## Which of the crystals of three elements has the formation energy I am after

Goal: among 9 crystals of three elements, one with a formation energy of -0.3414 eV/atom, within 0.0800 eV/atom. I run PBEsol in the unnamed code on the candidates one after the other. Here is the mean nearest-neighbour distance of each candidate, as known from earlier work:

```
candidate          mean nearest-neighbour distance (Å)
Ti2SiN (P6_3/mmc)                                2.211
Y4HfN5 (I4/m)                                    2.322
LaRu2Ge2 (I4/mmm)                                2.603
Ti3SeS2 (Cm)                                     2.453
CaTiF6 (Fm-3m)                                   1.916
Mg4NiO5 (C2/m)                                   2.083
Sc3ZnO (Pm-3m)                                   2.334
Ag2PtIr (P4/mmm)                                 2.707
TaCrN (P4/nmm)                                   2.072
```

For crystals of three elements, earlier results suggest that when the mean nearest-neighbour distance is larger, the formation energy is mostly higher as well. That guides my next pick.

For Ag2PtIr, the first candidate, the result is 0.3350 eV/atom. Too high. I moved to Ti3SeS2, whose mean nearest-neighbour distance is smaller (2.453 Å), and got -1.5039 eV/atom. A straight line through the last two results puts the target at a mean nearest-neighbour distance of about 2.614 Å. Among those left, LaRu2Ge2 comes nearest (2.603 Å), and it gives -0.6846 eV/atom. Stopping the search. By the guiding rule and what I have computed, the mean nearest-neighbour distance of the crystal I am after should sit between 2.603 Å and 2.707 Å. None of the remaining candidates lies there. Closest so far: LaRu2Ge2, at -0.6846 eV/atom.